Among 10 crystals of space group C2/m, a crystal with a band gap of 1.14 eV, within 0.10 eV, was sought. The band gap was calculated for one candidate at a time with PBEsol in ABINIT.

The table below lists the formation energy of each candidate as known from earlier calculations.

| candidate | formation energy (eV/atom) |
|---|---|
| Ta3Nb4P7 | -0.68 |
| Y3ScGa2N6 | -1.24 |
| Zr2HfTiO8 | -3.38 |
| GaIn | 0.06 |
| CsK2La3S6 | -1.92 |
| Zr2TiSnS8 | -1.18 |
| Sc4GaN5 | -1.70 |
| HgPb4Te5 | -0.29 |
| NaLi3Cr2O8 | -2.04 |
| Al10GaInN12 | -1.12 |

Within crystals of space group C2/m, earlier results link a higher formation energy to a smaller band gap in most cases. The candidates were chosen on this basis.

Starting with Zr2TiSnS8, the band gap comes out as 0.00 eV. Since the value falls short of the target, NaLi3Cr2O8 was taken next because of its lower formation energy of -2.04 eV/atom. The result is 2.58 eV. Connecting the last two results by a straight line gives a formation energy of about -1.56 eV/atom for the target. The next candidate, Sc4GaN5 (-1.70 eV/atom), gives 0.36 eV. A straight line through the last two results puts the target at a formation energy of about -1.82 eV/atom. Of the remaining candidates, CsK2La3S6 (-1.92 eV/atom) comes nearest and gives 2.50 eV. The search ended without a match. From the results obtained and the selection rule, the target crystal is expected to have a formation energy between -1.92 eV/atom and -1.70 eV/atom, but none of the untried candidates falls in this interval. The closest value was obtained for Sc4GaN5, at 0.36 eV.